Which share of Ti replaced by Zr puts the density of Ti4Al3Ga (Pmmm) at 5.53 g/cm³, within 0.06 g/cm³? Calculations with PBE in the unnamed plane-wave code settle it. Runs are only available at 0, 25, 50, 75 and 100 %.

A first run at 50 % gives 5.01 g/cm³. That falls short, and the direction isn't clear from one run. At 0 % I get 4.41 g/cm³. The last two runs, joined by a straight line, put the target near 93 %. The closest available, 100 %, gives 5.57 g/cm³. That is within the tolerance, so the search stops here.